### Finding the strain along [110] under uniaxial stress that sets the mean nearest-neighbour distance of Fe2Co3Ni3 (P4mm)

Question: at which strain along [110] under uniaxial stress does the mean nearest-neighbour distance of Fe2Co3Ni3 (P4mm) reach 2.4529 Å, within 0.0020 Å? We answer this with PET-OMat-S calculations in UPET. Runs are only possible at -2.25, -1.5, -0.75 and 0 %.

Run 1 is at 0 % and gives 2.4830 Å. The search stands at a value that is too high. It is known that stretching a crystal usually moves its atoms apart. Following that, the next setting is -0.75 %. It gives 2.4718 Å.

A linear estimate from the last two points puts the target near -2.02 %. We run -2.25 %, the closest setting. It gives 2.4354 Å. From a linear estimate, the target lies at about -1.53 %. We pick -1.5 %, the nearest available setting, and get 2.4541 Å. That is within the tolerance of the target. The search ends here.